Search among 15 crystals of space group P6_3/mmc for a mean nearest-neighbour distance of 2.7462 Å within 0.0400 Å, calculating one candidate at a time with MACE-MPA-0 in MACE 0.3.16. Mean atomic mass, already known, for each candidate:

```
candidate  mean atomic mass (u)
YOs2                     156.46
MnFeGe                    61.14
Nb2GeC                    67.61
InC                       63.42
Na2Pt                     80.35
BaSnS3                    70.44
SrPtAs                   119.21
Zr3Hf                    113.04
KMgBO3                    20.37
DyZnTl                   144.09
TiFe2                     53.19
YGaO3                     41.33
ScAuSn                   120.21
Ti2Ga                     55.15
LiCuH2                    18.13
```

Earlier results for crystals of space group P6_3/mmc show that those with a higher mean atomic mass mostly have a larger mean nearest-neighbour distance. This guides the choice.

1. LiCuH2 first: 1.9657 Å.
2. The result is too low, so Zr3Hf follows, its mean atomic mass higher at 113.04 u. Result 3.1659 Å.
3. Linear estimate from the last two results: mean atomic mass about 79.85 u. Closest remaining is Na2Pt, at 80.35 u, giving 2.9184 Å.
4. By a straight line through the last two points, the target lies near 57.61 u in mean atomic mass. Ti2Ga (55.15 u) is nearest and gives 2.6585 Å.
5. The last two results, joined by a straight line, reach the target at a mean atomic mass of approximately 63.65 u. The next candidate is therefore InC (63.42 u), giving 2.2620 Å.
6. The result for InC goes the wrong way. Mean atomic mass does not decide everything. Search goes on. Since the value is below the target, a candidate with a higher mean atomic mass is chosen: BaSnS3, at 70.44 u. Its result is 2.7553 Å.

It is within tolerance, so this is the crystal sought.